Calculations with LDA in VASP are used to answer one question: at which thickness of a film with (001) faces does NiSi (Pnma) reach a mean nearest-neighbour distance of 2.2115 Å, within 0.0020 Å? The available settings are limited to 5.5, 8.2, 10.9 and 13.7 Å. Other settings cannot be computed.

We start at 13.7 Å. The result is 2.2435 Å.

The first setting tried was the outermost one available. The value it produced was too high. Only one direction is left open. The next run uses 10.9 Å and returns 2.2434 Å.

The direction was right and the step too short. A run further on, at 8.2 Å, gives 2.2377 Å.

The last step went the right way but not far enough. The next run goes further, to 5.5 Å, and gives 2.2102 Å.

This meets the target of 2.2115 Å within the tolerance. The search took four runs.